**Finding the pressure that gives AlBiO3 (cubic perovskite) a chosen lattice parameter a**

At what pressure is the lattice parameter a of AlBiO3 (cubic perovskite) equal to 3.742 Å, within 0.002 Å? PBEsol calculations in ABINIT give the answer. The search is limited to 0, 2, 4, 6 and 8 GPa, as runs at other settings are not possible.

The search starts at 0 GPa, with a result of 3.753 Å. 4 GPa comes next, because pressure usually shortens the lattice parameters and the value so far is too high. It gives 3.729 Å. A straight line through the two latest runs points to about 1.8 GPa. The run at 2 GPa, closest to it, gives 3.741 Å. This meets the target of 3.742 Å within the tolerance, and the search ends after three runs.

All runs described above are collected here in the order of execution.

```
pressure (GPa)  a (Å)
0               3.753
4               3.729
2               3.741
```